# Target shear modulus: a search over crystals of space group P3m1 that contain arsenic

Which of 14 crystals of space group P3m1 that contain arsenic has a shear modulus of 32 GPa, within 1 GPa? We compute the shear modulus one candidate at a time with SevenNet-0 in SevenNet 0.13.0.

Below are the volumes per atom of the candidates, as found in earlier calculations.

```
candidate    volume per atom (Å³)
AlBAsN                      12.61
Al3Sb2As                    27.83
Al4As3P                     22.85
AlGaBAs3                    20.00
Al2SbAs                     26.67
Cd2AsI                      36.32
Cd2AsBr                     33.45
Al2GaAs3                    23.59
AlIn2SbAs2                  29.61
AlIn2Sb2As                  32.13
Cd2AsCl                     31.22
GaInAsN                     19.96
Al2AsP                      22.15
Al3GaSb2As2                 26.86
```

The choice is guided by earlier results for crystals of space group P3m1 that contain arsenic: where the volume per atom is larger, the shear modulus is mostly lower.

First up is Al4As3P: 35 GPa. Above the target, hence Al2GaAs3 next, whose volume per atom of 23.59 Å³ is larger. Result: 32 GPa. The target, 32 GPa, is met within tolerance, so the search ends with this crystal after two runs.